This search determines the pressure that gives ZrZn2AuPd4 (R-3m) a lattice parameter a of 4.47 Å within 0.01 Å. Each run is an r2SCAN calculation in the unnamed code. Results can be obtained for 0, 2.5, 5 and 10 GPa, and for no setting in between or beyond.

A first run at 2.5 GPa yields 4.44 Å. The last result is too low. Given that pressure usually shortens the lattice parameters, the search moves to 0 GPa. This setting yields 4.47 Å. This meets the target within the tolerance. The search ends after two runs.